This section records a search for the biaxial strain in the (111) plane at which the minimum direct gap of CaMgGe (half-Heusler) equals 1.01 eV to within 0.01 eV. All runs used PBEsol in VASP. I can only run the calculation at the following settings: -3, -2, -1 and 0 %.

My first run was at -2 %, and the result is 1.03 eV. Too high, but from one run alone I could not tell which way to move. A second run at -1 % gives 1.08 eV. That moved away from the target, so the next run was on the other side, at -3 %. The result is 0.98 eV. I stopped without a setting that matches. The target, 1.01 eV, falls between the results at -3 % and -2 %, which are adjacent, and neither is close enough. The nearest result belongs to -2 % and is 1.03 eV. Joining the two results by a straight line, I estimate that 1.01 eV would be reached at about -2.4 %.